### A target mean nearest-neighbour distance among crystals that contain lanthanum

The search covers 11 crystals that contain lanthanum. For each candidate, VASP 6.6.1 calculates the mean nearest-neighbour distance with PBE. The target is 2.36 Å, with a tolerance of 0.04 Å.

Each candidate's mean atomic mass is available before the search starts. The values are as follows.

<table>
<tr><th>candidate</th><th>structure</th><th>mean atomic mass (u)</th></tr>
<tr><td>KLaTeS</td><td>R3m</td><td>84.42</td></tr>
<tr><td>La2Y2Bi3Sb</td><td>Pmm2</td><td>150.54</td></tr>
<tr><td>La4MnFeRu2Si4</td><td>I-42m</td><td>81.74</td></tr>
<tr><td>LaScO3</td><td>I4/mcm</td><td>46.37</td></tr>
<tr><td>LaAl2C</td><td>P6_222</td><td>51.22</td></tr>
<tr><td>La2FeCoO6</td><td>P4/mmm</td><td>48.86</td></tr>
<tr><td>La5AgPb3</td><td>P6_3/mcm</td><td>158.22</td></tr>
<tr><td>LiLaSn2O6</td><td>Fm-3m</td><td>47.93</td></tr>
<tr><td>LaHf2AgO6</td><td>P4/mmm</td><td>69.98</td></tr>
<tr><td>La2MnFeO6</td><td>Fm-3m</td><td>48.46</td></tr>
<tr><td>LaRe2SiC</td><td>Cmcm</td><td>110.29</td></tr>
</table>

Among crystals that contain lanthanum, a higher mean atomic mass mostly goes with a larger mean nearest-neighbour distance. The search uses this to choose the next candidate.

Candidate one is KLaTeS. It yields 3.12 Å.

The result lies above the target. The search moves to a lower mean atomic mass. The next candidate is LaScO3, with 46.37 u. It yields 2.16 Å.

A straight line through the last two results puts the target at a mean atomic mass of about 54.30 u. Among the remaining candidates, LaAl2C comes nearest, at 51.22 u. It gives 2.37 Å.

This is the crystal the search was looking for. It was found after three runs.